**GaAlN2 (P3m1): setting the phonon-limited electron mobility at 300 K normal to the strained plane by biaxial strain in the (0001) plane**

Calculations in Quantum ESPRESSO with PBEsol are used here. They should find the biaxial strain in the (0001) plane at which GaAlN2 (P3m1) reaches a phonon-limited electron mobility at 300 K normal to the strained plane of 970 cm²/(V s), within 9 cm²/(V s). The mobility also draws on other calculations: HSE06 bands from VASP, and GGA electron–phonon couplings from Quantum ESPRESSO. Only a limited set of settings is available. It consists of -2.4, -1.2, 0, +1.2 and +2.4 %.

The search begins at 0 %, with a result of 899 cm²/(V s). That is too low. One run does not show which way to go. So a second run follows at +2.4 %. It gives 773 cm²/(V s). By a straight line through the last two points, the target lies at about -1.4 %. The run at -1.2 %, the nearest setting, gives 948 cm²/(V s). That step went the right way, but not far enough. So -2.4 %, further on, comes next. It gives 971 cm²/(V s). Close enough. The target of 970 cm²/(V s) is reached, and the search ends after four runs.